Finding the share of S replaced by Se that gives NbWS4 (Pm) the wanted lattice parameter a

For NbWS4 (Pm), the lattice parameter a should come to 5.699 Å, within 0.010 Å, and the task is to find the share of S replaced by Se that does this. Calculations are made with PBE+D3(BJ) in VASP. For reference, the settings that can be run are 0, 25, 50, 75 and 100 %. Values in between cannot be computed directly.

At 0 % the result is 5.610 Å. The value from the first run, taken at an end of the range, was too low. The settings left to try all lie on the same side of it. Of these, 25 % is next, with a result of 5.664 Å. Linearly, the last two runs point to about 41 %. The run at 50 %, as close as the settings allow, gives 5.704 Å. This lies within the tolerance of the target, so the search ends here.